Crystals of three elements: looking for a chosen entropy at 298 K

I look for an entropy at 298 K of 30.1 J/(K·mol of atoms), within 0.9 J/(K·mol of atoms), among 13 crystals of three elements. The calculations are done with PBEsol in VASP 6.6.1, one crystal at a time.

Earlier calculations give me the volume per atom for each candidate, as follows.

| candidate | structure | volume per atom (Å³) |
|---|---|---|
| GaBP2 | P3m1 | 15.56 |
| Y3AgIr2 | P-3m1 | 20.30 |
| TaFeSb | half-Heusler | 17.01 |
| Al8RuOs3 | Immm | 13.76 |
| Al4Rh3Ir | Im-3m | 13.19 |
| ScHf3N4 | Pm-3m | 11.24 |
| KBrO3 | R3m | 16.64 |
| AlGa3P4 | P-43m | 20.20 |
| Hf3TiN4 | Pm-3m | 10.91 |
| Li2HgI4 | P-42m | 35.24 |
| MgZnO2 | Cm | 11.86 |
| CaCdF4 | P4/mmm | 13.22 |
| ZrPdSi | Pnma | 16.08 |

Earlier results tell me that, for crystals of three elements, the entropy at 298 K mostly follows the volume per atom. This guides which candidate I try next. I start with ZrPdSi, whose entropy at 298 K comes out at 27.4 J/(K·mol of atoms). The result is too low. The next candidate should have a larger volume per atom, so I take TaFeSb, with 17.01 Å³, and obtain 29.6 J/(K·mol of atoms). That meets the target 30.1 J/(K·mol of atoms) within the tolerance, so the search ends with this crystal.